## The ionisation energy of sheets that contain bismuth and a search for a chosen value

The question here was which of the 12 sheets that contain bismuth reaches an ionisation energy of 4.737 eV to within 0.100 eV. I used LDA in CP2K and calculated the candidates one after the other. Earlier calculations give the band gap for every candidate. I list them below.

| candidate | form | band gap (eV) |
|---|---|---|
| MnBi2Te4 | 2 layers | 0.441 |
| Bi2PICl2 | 2 layers | 0.924 |
| BiSb3Te4Se2 | single layer | 0.667 |
| BiAs3Te4Se2 | single layer | 0.671 |
| BiBrO | single layer | 2.243 |
| Bi2TeSe2 | 3 layers | 0.542 |
| Bi3SbSe6 | single layer | 0.670 |
| Bi3SbTe4Se2 | single layer | 0.750 |
| YBiI6 | 2 layers | 2.828 |
| BiClO | 2 layers | 2.405 |
| BiSbTeSe2 | parallel, Se over Se | 0.607 |
| BiSbSeS2 | single layer | 0.559 |

My choice was guided by a trend in earlier results for sheets that contain bismuth: those with a larger band gap mostly also have a higher ionisation energy.

I began the search with BiSbSeS2 and obtained 5.757 eV.

This was too high, so I chose a crystal with a smaller band gap next: MnBi2Te4, whose band gap is 0.441 eV. It gave 4.682 eV.

This crystal is the one I was looking for, so the search ended there.